### The biaxial strain in the (001) plane at which SiC3 (P-4m2) reaches a chosen volume per atom

Using rSCAN in VASP, I searched for the biaxial strain in the (001) plane at which the volume per atom of SiC3 (P-4m2) equals 7.82 Å³, within a tolerance of 0.03 Å³. Only the settings -2, -1, 0, +1 and +2 % can be run, and no values in between.

I began at 0 %, which gave 7.96 Å³. With the result too high, I relied on the fact that stretching a crystal usually gives it more volume. That points towards -1 %, which gave 7.83 Å³. As this is within the tolerance, no further runs were needed. The search took two runs in total.